### Which of the crystals that contain gallium has the wanted formation energy

Here, 9 crystals that contain gallium are candidates, and the task is to find one whose formation energy is −0.6172 eV/atom, within 0.0300 eV/atom. Formation energy is calculated for each in turn with SevenNet-0 in SevenNet.

The table lists the mean atomic mass of each candidate, which is already known.

```
candidate   structure  mean atomic mass (u)
GaAuSn2O6          R3                  60.0
Ga5As3P2          R3m                  63.5
AlGa2Co3       I4/mmm                  57.2
GaIn4As2P3      I-4m2                  77.2
AlGa2InS6          R3                  47.4
Sc2GaInO6       P-3m1                  37.0
Zn2GaCuS4       I-42m                  49.0
Al5Ga3N8           Pm                  28.5
Ga3Pt2          P-3m1                 119.9
```

Among crystals that contain gallium, a higher mean atomic mass has mostly gone with a higher formation energy in earlier results. The search uses this as a guide.

For the first candidate, Al5Ga3N8, the result is −1.1084 eV/atom.

Since the result is too low, AlGa2InS6 is chosen for its higher mean atomic mass (47.4 u). It gives −0.5959 eV/atom.

The search is complete, since this crystal's result is within the tolerance.